Setting the lattice parameter c of Al4Sb3As (I-42m) by varying the share of Al replaced by Pb

Using PET-OMat-S in UPET 0.3.1, we search for the share of Al replaced by Pb at which the lattice parameter c of Al4Sb3As (I-42m) equals 12.6260 Å, give or take 0.0200 Å. Since calculations could be done at 0, 6.25, 12.5 and 25 % only, the question must be answered among these values.

The first run, at 6.25 %, gives 12.2922 Å. Too low so far. Since one run alone does not show which way to go, a second one follows at 12.5 %, yielding 12.3994 Å. Drawing a straight line through the last two results, we expect the target near 25.7 %. We therefore run at 25 %, the closest available setting, and obtain 12.6282 Å. That is close enough to 12.6260 Å, and the search stops after three runs.